The target is a band gap of 1.45 eV, within 0.06 eV. The candidates are 9 crystals with the zinc-blende structure. Each run uses WC in FLEUR MaX-R8.1 on one candidate. Atomic positions and cells were relaxed beforehand with PBE. The mean atomic mass is known for all candidates. The table lists it.

| candidate | mean atomic mass (u) |
|---|---|
| ZnSe | 72.2 |
| InN | 64.4 |
| CuI | 95.2 |
| GaN | 41.9 |
| TiGe | 60.2 |
| NbN | 53.5 |
| BP | 20.9 |
| GaP | 50.3 |
| GeC | 42.3 |

Among crystals with the zinc-blende structure, a higher mean atomic mass mostly goes with a smaller band gap. The search uses this to pick candidates.

GeC is calculated first. It gives 1.55 eV. The value is above the target. The next candidate should have a higher mean atomic mass. NbN has 53.5 u, and it gives 0.00 eV. The result is too low. So the search turns to a lower mean atomic mass. The choice is GaP, at 50.3 u. Its result is 1.47 eV. This is within the tolerance. This crystal is the one sought.